## Search for a target longitudinal speed of sound among crystals of space group Pm that contain silver

Which of 9 crystals of space group Pm that contain silver has a longitudinal speed of sound of 4.0 km/s, within 0.1 km/s? The longitudinal speed of sound is calculated for one candidate at a time with MACE-MPA-0 in MACE 0.3.16.

The volume per atom of each candidate, known from earlier calculations, is listed below.

```
candidate     volume per atom (Å³)
NiCu3Ag2Sn2                   15.8
AlCu3Ag3Sn                    16.0
AlNiCu2Ag                     13.7
Al2Ni2CuAg5                   15.6
Y2Ti4AgAuO12                  12.2
Cu3AgRh2                      13.8
ScZrAg3Hg3                    20.4
Cd3Ni2Ag2Sn3                  20.6
Ag2AuSn                       19.5
```

The choice is guided by earlier results for crystals of space group Pm that contain silver, in which the longitudinal speed of sound is mostly lower where the volume per atom is larger.

Calculation begins with Ag2AuSn, whose longitudinal speed of sound is 2.9 km/s. Too low, so the search turns to a smaller volume per atom, choosing Al2Ni2CuAg5 (15.6 Å³), which gives 4.0 km/s. The search ends here, as this crystal fulfils the requirement.